Goal: find, among 12 crystals that contain oxygen, a crystal whose shear modulus is 50.1 GPa within 3.0 GPa. Calculations use PBE in the unnamed code, one candidate at a time. Previous calculations give these volumes per atom for the candidates.

| candidate | structure | volume per atom (Å³) |
|---|---|---|
| NaLi3Nb2Sb2O12 | R3 | 11.15 |
| Al2O3 | Fdd2 | 8.61 |
| BaNaCuO2 | C2/c | 18.10 |
| NaLiTa2O6 | R32 | 11.57 |
| Cu2O | Pn-3m | 13.24 |
| Mg2SnO4 | Pbam | 11.51 |
| LuYTa2O8 | P2 | 12.50 |
| Mg2TiGeO6 | R3 | 10.31 |
| Mg2SnO4 | spinel | 11.65 |
| SrSn2PbO6 | Fm-3m | 13.94 |
| ScPO4 | I-4 | 22.08 |
| Ti2SnPb3O9 | P4mm | 14.50 |

Earlier results for crystals that contain oxygen show that those with a larger volume per atom mostly have a lower shear modulus. This guides the choice among the candidates.

For Al2O3, the first candidate, the calculated shear modulus is 114.8 GPa. The result lies above the target, so the search moves to a larger volume per atom. Ti2SnPb3O9, at 14.50 Å³, gives 32.2 GPa. The linear estimate from the last two results is a volume per atom of about 13.22 Å³. Of the crystals left, Cu2O, at 13.24 Å³, is nearest, and it gives 8.4 GPa. Cu2O moves the value away from the target, contrary to the rule of thumb. The volume per atom alone does not decide the outcome, so the search continues. With the value too low, Mg2TiGeO6 comes next for its smaller volume per atom of 10.31 Å³, and it gives 83.7 GPa. A linear estimate from the last two results places the target near a volume per atom of 11.62 Å³. The closest remaining candidate is Mg2SnO4 (spinel) (11.65 Å³), which gives 66.9 GPa. The two most recent results, joined by a straight line, point to a volume per atom of roughly 12.99 Å³. LuYTa2O8, with 12.50 Å³, is the nearest remaining candidate, and its calculation gave 50.6 GPa. Close enough to 50.1 GPa. This crystal is the one, found after six runs.